# Screening crystals of space group P4mm by mean nearest-neighbour distance

The aim is to find, among 10 crystals of space group P4mm, one whose mean nearest-neighbour distance comes to 3.062 Å, within 0.040 Å. I ran PET-MAD-S 1.6 in UPET for one candidate at a time.

For all candidates the mean atomic mass was known beforehand, as listed here.

| candidate | mean atomic mass (u) |
|---|---|
| CdSn2Pb2Te5 | 140 |
| Sc2Cu3Ru3C2 | 61 |
| NiPtSi2 | 77 |
| Na2Mg2SbP | 41 |
| Ge3Sb5 | 103 |
| Cs2Mg2SbP | 78 |
| SnPbI2F2 | 103 |
| TiMoGe2 | 72 |
| Ta3SbO10 | 59 |
| Zr3Nb3C2N4 | 53 |

Earlier results show that, among crystals of space group P4mm, a higher mean atomic mass mostly goes with a larger mean nearest-neighbour distance. This guided which candidate I tried next. First I calculated TiMoGe2 and got 2.659 Å. Too low. I picked SnPbI2F2 next, with a higher mean atomic mass of 103 u, and obtained 2.798 Å. The result was below the target, so the next run was CdSn2Pb2Te5, with its higher mean atomic mass of 140 u. It gave 3.067 Å. This crystal is the one I was looking for, so the search ends here.